We calculate the density of states near the Fermi level of 11 films that contain platinum one by one with PBE in Quantum ESPRESSO until one lands within 0.040 states/eV per atom of 0.451 states/eV per atom. Earlier calculations supply the mean nearest-neighbour distance for every candidate. The table collects these values.

```
candidate     crystal structure                     film  mean nearest-neighbour distance (Å)
HgPd2Pt(010)               C2/m                    8.7 Å                                2.739
PtPb(10-10)           NiAs type                    7.6 Å                                2.789
NiPtSi2(100)             Pmn2_1                    5.3 Å                                2.306
NiCu3Pt(001)                  –  13 Å, Pt at the surface                                2.509
PdPtGe2(010)             Pmn2_1                   17.4 Å                                2.515
PtMo(100)                  Pmma                    6.7 Å                                2.705
PtRu2(010)                 Immm                    5.7 Å                                2.643
PdPt(110)              I4_1/amd                    7.0 Å                                2.674
SrPtSi(001)               P2_13                    6.5 Å                                2.563
Pt2Si3(0001)           P6_3/mmc                   12.1 Å                                2.450
Pt3Ir(110)               P4/mmm                    4.0 Å                                2.646
```

The choice draws on earlier results for films that contain platinum: where the mean nearest-neighbour distance is larger, the density of states near the Fermi level is mostly higher as well.

The first candidate is PdPtGe2(010), with a density of states near the Fermi level of 0.384 states/eV per atom. The result falls short of the target. We move to a larger mean nearest-neighbour distance and take SrPtSi(001) (2.563 Å), which yields 0.449 states/eV per atom. The target of 0.451 states/eV per atom is met by SrPtSi(001) at 0.449 states/eV per atom. The search takes two runs.